## Screening crystals of space group Cm for a chosen shear modulus

I looked for a crystal among 9 crystals of space group Cm whose shear modulus is 10 GPa to within 2 GPa, computing one at a time with SevenNet-0 in SevenNet.

Earlier calculations give the mean nearest-neighbour distance of each candidate:

| candidate | mean nearest-neighbour distance (Å) |
|---|---|
| Co4Cu | 2.4597 |
| MgCd4Se2S3 | 2.7065 |
| Al2In3As2P3 | 2.4767 |
| Ge3SnPb3C | 2.4562 |
| Ti6TaVC4 | 2.0885 |
| VMoH | 1.8415 |
| YSc2In2N5 | 2.2864 |
| Hg5Te3Se2 | 2.7774 |
| Hg5Se2S3 | 2.6214 |

Going by past results for crystals of space group Cm, those with a larger mean nearest-neighbour distance mostly show a lower shear modulus, and the candidate is chosen accordingly.

1. Al2In3As2P3 goes first and gives a shear modulus of 27 GPa.
2. Above the target. A larger mean nearest-neighbour distance is tried with MgCd4Se2S3 (2.7065 Å), which gives 25 GPa.
3. Too high. A larger mean nearest-neighbour distance should help, so Hg5Te3Se2 (2.7774 Å) comes next and yields 8 GPa.

This crystal fits, so the search stops.